Which strain along [100] under uniaxial stress gives Cd5HgSe6 (Cm) the wanted transverse strain

Search log for Cd5HgSe6 (Cm): which strain along [100] under uniaxial stress gives a transverse strain of −0.277 %, with a tolerance of 0.060 %? Each point is a Stillinger-Weber calculation in LAMMPS 22 Jul 2025. Runs can be done at -2.4, -1.2, +1.2 and +2.4 % only.

The search starts at −1.2 %, which gives 0.320 %. With the value too high and the fact that a crystal that is stretched in one direction usually shrinks across it, +2.4 % is the next setting to run. It yields −0.632 %. Fitting a straight line to the last pair of runs points to about +1.1 %. At +1.2 %, the nearest setting on offer, the result is −0.319 %. That is within tolerance, so the search stops here.